Finding the biaxial strain in the (0001) plane at which the volume per atom of Mo2TeSeS2 (P3m1) is 19.99 Å³, within 0.05 Å³, took several r2SCAN+rVV10 calculations in VASP 6.6.1, which I describe below. I should add that I can only run the calculations at -3, -2, -1 and 0 % and at nothing in between.

To begin with I tried 0 %, which gave 20.33 Å³. Since the value was too high and stretching a crystal usually gives it more volume, the sensible next step was -2 %. It gave 19.71 Å³. From a linear estimate based on the last two runs, the target should lie near -1.1 %, so I went to the nearest available setting, -1 %, and got 20.02 Å³. Since this lies within the tolerance, the search was complete after three runs.